This memo tracks a search on TiSi2 (Fddd). The biaxial strain in the (010) plane is varied until the mean nearest-neighbour distance is 2.505 Å within 0.003 Å. All runs use PBE in VASP 6.6.1. Runs are possible at -2.4, -1.6, -0.8 and 0 % only.

At 0 %, the first calculation gives 2.541 Å.

Current result: too high. From physics, stretching a crystal usually moves its atoms apart. So the search moves to −0.8 %. Result: 2.523 Å.

The last two points, joined by a straight line, hit the target near −1.60 %. Next run: −1.6 %. Result: 2.504 Å.

This is within the tolerance. The search ends after three runs.